We are looking among 10 crystals that contain zinc for one with a band gap of 1.27 eV, give or take 0.04 eV. Each candidate is calculated separately with PBE+D3 in Quantum ESPRESSO. Before these calculations, the structures had been relaxed with r2SCAN. Here is the mean atomic mass of every candidate, which we know beforehand.

```
candidate	structure	mean atomic mass (u)
CdZnS2	Ima2	60.5
Mg3Zn3Al4N8	C2	27.2
MgZn2O3	P6_3mc	33.8
Zn3Al2N4	C2/c	34.0
ZnS	P3m1	48.7
ZnSe	P3m1	72.2
Mg2ZnO3	P-3m1	27.0
ZnTe	P3m1	96.5
MgZn5Al4N8	C2	31.7
Zn3Hg3Te5Se	P3m1	126.2
```

Earlier results for crystals that contain zinc show that those with a higher mean atomic mass mostly have a smaller band gap. We use this to choose the next candidate.

The first candidate is CdZnS2, and its band gap comes out as 1.40 eV.

Too high, which points to a higher mean atomic mass. ZnSe, at 72.2 u, gives 1.30 eV.

This is the crystal we were after, found after two runs.